## Adjusting strain along [0001] under uniaxial stress to reach a target mean nearest-neighbour distance in Co2NiSi6 (P-3m1)

The aim is to find the strain along [0001] under uniaxial stress that brings the mean nearest-neighbour distance of Co2NiSi6 (P-3m1) to 2.315 Å, to within 0.002 Å. Each run is a calculation with PBE in VASP 6.6.1. Calculations are available only at -2.4, -1.2, 0, +1.2 and +2.4 %.

At 0 %, the first calculation gives 2.304 Å.

The value found up to this point is too low. Stretching a crystal usually moves its atoms apart, so the search moves to +2.4 %, where the result is 2.321 Å.

The last two runs, joined by a straight line, point to about +1.6 %. The nearest setting on offer is +1.2 %. It gives 2.315 Å.

The target is reached within the tolerance, and the search finishes here.